I used PBEsol in Quantum ESPRESSO 7.5 to find which of 8 fluorine vacancies reaches a defect formation energy of 6.532 eV. The tolerance was 0.050 eV, and each run covered one candidate. Each candidate's maximum shift of a host atom is known from earlier calculations, as follows:

```
candidate  crystal structure                                              defect  max. shift of a host atom (Å)
Na4LiF5                 R-3m           F vacancy (site 2 of 3), cell of 29 atoms                            0.1
LaOF                  P4/nmm                         F vacancy, cell of 23 atoms                            0.0
CaF2                    Pnma           F vacancy (3-fold site), cell of 23 atoms                            0.0
PdF3                    R-3c                         F vacancy, cell of 31 atoms                            0.2
FeF2                P4_2/mnm                         F vacancy, cell of 23 atoms                            0.1
CsKF2                 P4/mmm  F vacancy (next to 4 Cs and 2 K), cell of 31 atoms                            0.2
CsF                rock salt                         F vacancy, cell of 31 atoms                            0.1
Y2PF3                   Cmmm           F vacancy (site 1 of 2), cell of 23 atoms                            0.2
```

Earlier results for fluorine vacancies show that those with a larger maximum shift of a host atom mostly have a lower defect formation energy. I used that to choose among the candidates. The F vacancy in CsKF2 came first. Its defect formation energy is 5.978 eV. This falls short. The F vacancy in Na4LiF5 has a smaller maximum shift of a host atom, 0.1 Å, so I tried it next. It gives 6.504 eV. That matches the target of 6.532 eV. The search ends with this crystal, after two runs.